The goal is a lattice parameter a of 3.0213 Å, within 0.0020 Å, for AlIr (CsCl type). The setting to adjust is the pressure, and each run uses optB88-vdW in SIESTA. You may choose from 0, 2, 4 and 8 GPa, and no other settings are possible.

The search begins at 0 GPa, which gives 3.0310 Å. So far the result is too high, and it is known that pressure usually shortens the lattice parameters. The search therefore continues with 2 GPa and obtains 3.0223 Å. Since this is within the tolerance, no further runs are needed. In total the search took two runs.